The task is to pick, from 8 crystals of space group P-6m2, a crystal with a density of 3.85 g/cm³ within 0.20 g/cm³. We calculate the density with PBEsol in VASP 6.6.1, one candidate at a time. The mean atomic mass of each candidate is already known and is listed below.

```json
[
  {"candidate": "TiCrAlC", "mean atomic mass (u)": 34.71},
  {"candidate": "AlWC2", "mean atomic mass (u)": 58.71},
  {"candidate": "Li7Zn", "mean atomic mass (u)": 14.25},
  {"candidate": "Co2Ni2SiGe", "mean atomic mass (u)": 55.99},
  {"candidate": "NaCdCO3F", "mean atomic mass (u)": 30.63},
  {"candidate": "La2Cu2SnPb", "mean atomic mass (u)": 121.80},
  {"candidate": "CaLa3As3S", "mean atomic mass (u)": 89.20},
  {"candidate": "SnBiF", "mean atomic mass (u)": 115.56}
]
```

Earlier results help here. Among crystals of space group P-6m2, those whose mean atomic mass is higher mostly have a density that is higher, and this guides the choice.

A first calculation for Li7Zn yields a density of 1.35 g/cm³. This is too low, so we turn to a crystal with a higher mean atomic mass: Co2Ni2SiGe, with 55.99 u. It gives 8.57 g/cm³. The last two results, taken along a straight line, point to a mean atomic mass of about 28.70 u. Among those left, NaCdCO3F with 30.63 u is nearest, and it gives 3.87 g/cm³. That settles the search: this crystal is the one that was looked for.